We look for the pressure at which La2NiSiS6 (P4/mmm) has a lattice parameter a of 4.4667 Å, within 0.0090 Å, and run PBEsol calculations in the unnamed plane-wave code to find it. Runs exist only at the following settings: 0, 5, 10 and 15 GPa.

At 0 GPa, the first calculation yields 4.5310 Å.

So far the result is too high. Because pressure usually shortens the lattice parameters, the next run uses 5 GPa and obtains 4.4648 Å.

This lies within the tolerance, so the search stops.